### A search over crystals of space group R3 for a chosen volume per atom

We search 14 crystals of space group R3 for a volume per atom of 8.9 Å³, allowing a deviation of 0.4 Å³. The calculations, one candidate at a time, use PET-MAD-S 1.6 in UPET.

The following table shows the known mean atomic mass of all candidates.

| candidate | mean atomic mass (u) |
|---|---|
| MgCdGe2O6 | 37.80 |
| GeSn6C5 | 70.41 |
| ScAlGa2S6 | 40.37 |
| Zn2GeSnO6 | 41.81 |
| Ti2ZnGeO6 | 32.97 |
| Al4Pt3Ir | 110.67 |
| Al3GaO6 | 24.67 |
| CuAuSn2 | 124.48 |
| Li2NbSbO6 | 32.45 |
| Pd4Sb4Te3Se | 114.54 |
| Pd4SiSn3 | 101.24 |
| ScGaO3 | 32.54 |
| ScIn3O6 | 48.54 |
| InB2P3 | 38.23 |

The choice of candidates is guided by earlier results for crystals of space group R3, in which a higher mean atomic mass mostly comes with a larger volume per atom.

We begin the search with Li2NbSbO6, obtaining a volume per atom of 10.4 Å³. Since we are above the target, the next candidate should have a lower mean atomic mass. We choose Al3GaO6, whose mean atomic mass is 24.67 u, and get 8.8 Å³. This matches the target of 8.9 Å³, so the search stops after two runs.